### The formation energy of crystals of space group I-42m: locating a crystal with a wanted value

The task is to find which of 13 crystals of space group I-42m has a formation energy of −3.04 eV/atom, within 0.10 eV/atom. For this, the formation energy of one candidate after another is calculated with PBEsol, using CP2K. For each candidate, the volume per atom has been calculated before. The values are as follows.

```
candidate,volume per atom (Å³)
KHf2BiO6,13.31
K3NbO8,15.11
NaLaZr2O6,13.46
NaLaTi2O6,11.46
ZrHf2TiO8,10.71
SrCaTi2O6,11.50
Li2CoSnS4,20.63
BaSrZr2O6,14.44
Zr3TiO8,10.95
BaZr2PbO6,14.61
NaLaHf2O6,13.00
KPb2BiO6,15.16
Rb3NbS4,40.02
```

In earlier results for crystals of space group I-42m, crystals with a larger volume per atom mostly showed a higher formation energy. Candidates are therefore picked with this trend in mind.

First, NaLaZr2O6 is calculated, and a value of −3.22 eV/atom is found.

The result lies below the target. For this reason BaZr2PbO6 is taken next, as its volume per atom is larger (14.61 Å³). A value of −2.97 eV/atom is obtained.

Since the result is close enough to the target, −3.04 eV/atom, this crystal is taken as the answer.